My question here is which of 14 crystals that contain barium reaches an elastic constant C13 of 64.6 GPa, with a tolerance of 2.0 GPa. I answered it by calculating candidates one after another with PBEsol in VASP. The table below gives the formation energy for each candidate, as obtained in earlier calculations.

```
candidate  structure  formation energy (eV/atom)
Ba2TaSnO6     P4/mmm                       −2.65
BaSrNF           R3m                       −1.85
BaTiS3          P3m1                       −1.39
BaPbBi2       P4/mmm                       −0.51
BaMgC2O6        R-3m                       −2.25
BaGe2      CdI2 type                       −0.58
BaSrZr2O6     P4/mmm                       −3.38
Ba2ZrTiO6       P4mm                       −3.31
Ba3Te2Se       P-6m2                       −1.78
BaZrP2O8       P-3m1                       −2.93
BaNa2IN       P4/mmm                       −0.62
BaMgGa        P4/nmm                       −0.33
BaGa3Pt         I4mm                       −0.66
BaNa2SiS4      I-42m                       −1.34
```

My choice is guided by earlier results for crystals that contain barium, in which those with a higher formation energy mostly show a lower elastic constant C13. I began with BaPbBi2, for which the elastic constant C13 comes out as 34.4 GPa. Too low. The next choice is therefore BaSrNF, with a lower formation energy of −1.85 eV/atom. Its result is 34.1 GPa. The result for BaSrNF does not follow the rule of thumb and lies further from the target. The formation energy is therefore not the only factor, and I continue. Since the value falls short of the target, the next candidate should have a lower formation energy. I chose Ba2ZrTiO6 (−3.31 eV/atom) and obtained 85.9 GPa. From the last two results, a linear estimate gives a formation energy of about −2.71 eV/atom for the target. The candidate left with the closest formation energy is Ba2TaSnO6 (−2.65 eV/atom), and it gives 66.0 GPa. The search is over: this is the crystal that meets the target of 64.6 GPa.